The mean nearest-neighbour distance of BaPI (Cc) should come to 2.8830 Å, within 0.0005 Å. Calculations in the unnamed code with PBE show at which biaxial strain in the (010) plane this happens. Runs are possible only at 0, +0.8, +1.6 and +2.4 %.

A run at 0 % opens the search with 2.8744 Å. The current result is too low. It is known that stretching a crystal usually moves its atoms apart. This points to +0.8 %, which gives 2.8782 Å.

The last two runs, joined by a straight line, point to about +1.81 %. The next run, at +1.6 %, the nearest available setting, gives 2.8831 Å. This meets the target of 2.8830 Å within the tolerance, and the search stops.